**Crystals of space group Cc that contain tin: locating a crystal with a chosen minimum direct gap**

Target: a minimum direct gap of 0.85 eV, within 0.10 eV. Candidates: 9 crystals of space group Cc that contain tin. Method: r2SCAN in VASP, one candidate per run.

The table lists the mean nearest-neighbour distance of each candidate, taken from earlier calculations.

| candidate | mean nearest-neighbour distance (Å) |
|---|---|
| SiGeSnO6 | 1.7165 |
| SiGeSnSe6 | 2.3448 |
| SiGeSnTe6 | 2.6221 |
| Si2Ge3Sn | 2.4317 |
| WSnO5 | 1.8729 |
| SiGeSnS6 | 2.1949 |
| HfSnO4 | 1.9255 |
| SnSeS | 2.4571 |
| Mg2GeSnO6 | 1.8682 |

Among crystals of space group Cc that contain tin, those with a larger mean nearest-neighbour distance mostly have a smaller minimum direct gap, according to earlier results. The search uses this trend.

1. A first calculation, for SiGeSnO6, gives 3.48 eV.
2. This is too high, so a crystal with a larger mean nearest-neighbour distance is next: Si2Ge3Sn, with 2.4317 Å. It gives 0.79 eV.

This crystal is the one sought, and the search stops.